Which of these 8 crystals that contain scandium has a formation energy of -0.871 eV/atom, within 0.009 eV/atom? I calculated the formation energy with rev-vdW-DF2 in Quantum ESPRESSO, one candidate at a time. For each candidate the mean atomic mass is already known and given here.

| candidate | mean atomic mass (u) |
|---|---|
| ScInPBr (P4mm) | 67.66 |
| ScInPCl (P4mm) | 56.55 |
| ScGe2BiS5 (R3m) | 62.17 |
| KScH2F2 (R3m) | 20.68 |
| ScInPI (P4mm) | 79.41 |
| Sc3AlB2N6 (Amm2) | 22.29 |
| Sc2GeTe4 (R-3m) | 96.13 |
| ScGe2BiSe5 (P3m1) | 88.23 |

Among crystals that contain scandium, a higher mean atomic mass has mostly gone with a higher formation energy in earlier results, so I let that guide which candidate to try.

1. The first candidate is ScGe2BiS5, and its formation energy comes out as -0.822 eV/atom.
2. Too high. I moved to ScInPCl, whose mean atomic mass is lower at 56.55 u, and got -0.873 eV/atom.

This crystal is the match, and the search is finished after two runs.